# Zn2SeS (P-4m2): setting the strain normal to the plane by biaxial strain in the (110) plane

Goal: find the biaxial strain in the (110) plane at which Zn2SeS (P-4m2) has a strain normal to the plane of -0.955 % within 0.200 %, using PBE+D3(BJ) calculations in GPAW. Runs are possible only at -1.5, -0.75, +0.75 and +1.5 %.

With +1.5 % as the starting point, the value is -1.870 %.
Next is +0.75 %, chosen because a crystal that is stretched in a plane usually gets thinner across it and the value so far is too low. It gives -0.929 %.
The target of -0.955 % is met within the tolerance, and the search is complete after two runs.